# Search for a target bulk modulus among crystals of space group P4/mmm that contain antimony

I look among 9 crystals of space group P4/mmm that contain antimony for one with a bulk modulus of 54.5 GPa, to within 3.0 GPa. Each candidate is calculated in turn with SevenNet-0 in SevenNet.

Table of mean nearest-neighbour distance for the candidates, taken from earlier calculations:

```
candidate   mean nearest-neighbour distance (Å)
K2NbSbO6                                  2.189
Ca2MgSbN                                  2.505
Sr2SbF                                    2.811
In2SbP                                    2.922
ScAl2GaSb4                                2.870
Pb2SbF                                    2.797
CaYSbS                                    2.990
Ca2SbF                                    2.653
Ba2TaSbO6                                 2.246
```

I go by a trend from earlier results for crystals of space group P4/mmm that contain antimony: the ones with a larger mean nearest-neighbour distance mostly have a lower bulk modulus. Run 1 is In2SbP, giving 61.6 GPa. The result is too high. Next is CaYSbS, with a mean nearest-neighbour distance of 2.990 Å, which is larger. It gives 52.4 GPa. It matches 54.5 GPa within the tolerance, so this is the crystal I wanted.